The task is to find, among 11 carbon-doped crystals that contain nitrogen, one with a substitution energy of 1.99 eV ± 0.10 eV. The candidates are calculated one after another with r2SCAN in VASP 6.6.1. Values of change in volume per atom, known from earlier calculations, are as follows for each candidate.

| candidate | crystal structure | defect | change in volume (%) |
|---|---|---|---|
| Ta4N5 | I4/m | C-doped, cell of 36 atoms | 0.61 |
| Zr3N2 | R-3c | C-doped, cell of 30 atoms | 0.55 |
| Zr3TiN4 | P4/mmm | C-doped, cell of 32 atoms | 0.56 |
| Ca3LiMgB3N6 | R-3m | C-doped, cell of 28 atoms | 1.41 |
| SiGe5N8 | Pm | C-doped, cell of 28 atoms | 1.33 |
| YSc4N5 | R-3m | C-doped, cell of 30 atoms | 0.79 |
| AlGa5N6 | R3 | C-doped, cell of 48 atoms | 0.49 |
| HfTi3N2 | Amm2 | C-doped, cell of 24 atoms | 0.74 |
| Ti8N5 | P-4m2 | C-doped, cell of 26 atoms | 0.76 |
| HfTi3N4 | R-3m | C-doped, cell of 32 atoms | 0.45 |
| Si2GeN4 | R3m | C-doped, cell of 28 atoms | 1.14 |

Among carbon-doped crystals that contain nitrogen, earlier results show a common trend: the larger the change in volume per atom, the higher the substitution energy, in most cases. This trend directs the search.

We start with C-doped Ta4N5, which gives 1.52 eV.

This is too low, so a crystal with a larger change in volume per atom is taken next: C-doped HfTi3N2, with 0.74 %. It gives 1.90 eV.

Since this value is within the tolerance of the target, the crystal is the one sought, found after two runs.